Finding the share of Cl replaced by Br that gives AuCl (I4_1/amd) the wanted lattice parameter c

The goal is a lattice parameter c of 8.91 Å for AuCl (I4_1/amd), with a tolerance of 0.03 Å, and the setting we vary is the share of Cl replaced by Br. Each run is a PBE+D3(BJ) calculation in VASP. We can only run the calculation at a fixed set of settings, namely 0, 25, 50, 75 and 100 %.

We start at 100 % and get 9.07 Å. So the opening run was at the edge of the range, and it gave too high a value. There is no room to go further out, which means every remaining candidate is on one side. We take 75 % next and get 8.92 Å. This result is within the tolerance, which ends the search.